The question here is which share of W replaced by Nb brings the density of W4Te3S5 (Cm) to 5.954 g/cm³, within 0.100 g/cm³. We answer it with PBE+D3(BJ) calculations in the unnamed code. Runs are possible at 0, 25, 50, 75 and 100 %, and at no other settings.

The search opens at 75 %, with a result of 6.669 g/cm³. The value is above the target, and it is not yet clear which way the setting should change. At 50 % the result is 7.426 g/cm³. The linear estimate from the last two runs is about 99 %. The nearest setting to that is 100 %, and the run there gives 5.963 g/cm³. That is within the tolerance, so the search ends here after three runs.

All of the runs mentioned so far are collected below, in the order they were done.

| share replaced (%) | density (g/cm³) |
|---|---|
| 75 | 6.669 |
| 50 | 7.426 |
| 100 | 5.963 |